Calculations with PET-OMAD-S in UPET are used to find the pressure that brings the mean nearest-neighbour distance of Ga2O3 (Ia-3) to 1.897 Å within 0.003 Å. Only the following settings can be evaluated: 0, 5, 10 and 20 GPa.

A first calculation at 0 GPa yields 1.946 Å. With the result too high, the next setting is chosen on the side indicated by physics: pressure usually brings the atoms closer together. The run at 5 GPa returns 1.931 Å. The linear estimate based on the last two runs is approximately 16.3 GPa. The closest setting that can be used is 20 GPa, and it yields 1.895 Å. The result agrees with the target of 1.897 Å within the tolerance, so no further runs are needed.